We look for a crystal among 13 crystals of three elements whose density is 8.73 g/cm³, to within 0.20 g/cm³. Each candidate is calculated in turn, using LDA in GPAW 26.7.0.

The table below lists the mean atomic mass of each candidate, which is already known.

| candidate | mean atomic mass (u) |
|---|---|
| TiAl2Ag (P-6m2) | 52.43 |
| Ga3SbAs2 (P3m1) | 80.13 |
| LuOF (R-3m) | 69.99 |
| CrBC (P-6m2) | 24.94 |
| LaCo3B (Pm-3m) | 65.30 |
| HgPd2Sb (Heusler) | 133.80 |
| MgCdSe2 (R3m) | 73.66 |
| K2WCl6 (Fm-3m) | 52.75 |
| Hg4TeS3 (P-43m) | 128.27 |
| ZrZn6W (P4/mmm) | 83.42 |
| VMoC2 (R-3m) | 42.73 |
| NaAuTe (P6_3/mmc) | 115.85 |
| PtTeS (P-6m2) | 118.25 |

Within crystals of three elements, the mean atomic masses and densities from earlier results mostly rise together. A higher mean atomic mass thus points to a higher density. This guides which candidate is tried next.

Candidate one is CrBC. Its calculated density is 5.88 g/cm³. Too low, so we move to a higher mean atomic mass. The candidate is LaCo3B, at 65.30 u. The calculation yields 8.82 g/cm³. This is the crystal that was looked for. No further candidates need to be checked.